Locating the biaxial strain in the (0001) plane that gives Sn2SeS3 (P3m1) a chosen density

The aim is to find the biaxial strain in the (0001) plane at which the density of Sn2SeS3 (P3m1) reaches 4.843 g/cm³, to within 0.006 g/cm³. Calculations with PBE+D3(BJ) in ABINIT 10.8.3 are used for this. Runs can be performed only at -0.75, 0, +0.75 and +1.5 %.

Starting at 0 % gives 4.888 g/cm³. Current value: too high. As stretching a crystal usually lowers its density, the search turns to +1.5 %, which returns 4.809 g/cm³. A straight line through the last two runs reaches the target at about +0.85 %. The nearest available setting is +0.75 %, which gives 4.847 g/cm³. That is close enough to 4.843 g/cm³, and the search finishes here.